Selecting from crystals that contain gold by density

We search 13 crystals that contain gold for a density of 14.87 g/cm³, within 0.30 g/cm³, with one PBEsol calculation in VASP per candidate.

For all candidates, the mean atomic mass is known beforehand and listed below.

```
candidate	structure	mean atomic mass (u)
In2Au3Pd2Sb3	P2/m	139.87
Al2GaAu3S6	Cm	75.58
AgAuSn2	P-3m1	135.56
CdAu2GeSe4	Amm2	111.86
MgAuSn	half-Heusler	113.33
AuRhBi4	I422	189.30
Au3Pd3Sn2	R-3m	143.45
Sr2Au2BiAs	Amm2	142.18
SmAuSn	P6_3mc	155.35
In2Ag5Au2Pd	Pm	126.93
Ag2AuSb3	Fmm2	129.66
LuAu2	I4/mmm	189.64
Au2GeTe3	Imm2	141.56
```

Previous results for crystals that contain gold link a higher mean atomic mass mostly to a higher density, and the choice is based on this.

AgAuSn2 comes first and gives 9.99 g/cm³. This is too low, so a crystal with a higher mean atomic mass follows: AuRhBi4 (189.30 u), which gives 13.03 g/cm³. A higher mean atomic mass should raise the result, so LuAu2 (189.64 u) is calculated next, giving 16.32 g/cm³. After three runs, the search (target: 14.87 g/cm³) ended without a match. The results and the guiding rule point to a mean atomic mass between 189.30 u and 189.64 u, yet no remaining candidate lies in that interval. The closest result was 16.32 g/cm³, for LuAu2.